This section determines the pressure at which the lattice parameter a of HfBrN (Pmmn) equals 3.511 Å to within 0.003 Å, using PET-OMat-S+D3(BJ) calculations in UPET 0.3.1. The available runs are restricted to 0, 2, 4, 6 and 8 GPa, and no intermediate settings can be computed.

At 0 GPa, the first calculation yields 3.559 Å.

The current value is too high. It is known that pressure usually shortens the lattice parameters. The search therefore moves to 2 GPa, which yields 3.540 Å.

The last step was in the correct direction but too small. A further step to 6 GPa yields 3.509 Å.

The target, 3.511 Å, is thus reached within the tolerance after three runs.

The setting at which the value would be exactly 3.511 Å is estimated by interpolation as about 5.74 GPa.

The table below lists every run from the preceding description, ordered by time of execution.

| pressure (GPa) | a (Å) |
|---|---|
| 0 | 3.559 |
| 2 | 3.540 |
| 6 | 3.509 |